**Adjusting the biaxial strain in the (10-10) plane to reach a target mean nearest-neighbour distance in SiGe (P-6m2)**

Here we search for the biaxial strain in the (10-10) plane that gives SiGe (P-6m2) a mean nearest-neighbour distance of 2.3775 Å, to within 0.0010 Å. The calculations are done with PET-OMat-S, using UPET. The settings available to us are limited to -1.5, -1, -0.5 and 0 %, so the search has to stay within these values.

The first run, at 0 %, gives 2.3997 Å. The value so far is too high. We know that stretching a crystal usually moves its atoms apart, so the next setting should lie on the side this points to. We try -1 %, which gives 2.3848 Å.

A linear estimate from the last two runs puts the target at about -1.49 %. The nearest setting we can use is -1.5 %, which gives 2.3776 Å. We have reached 2.3775 Å within the tolerance, and the search ends here.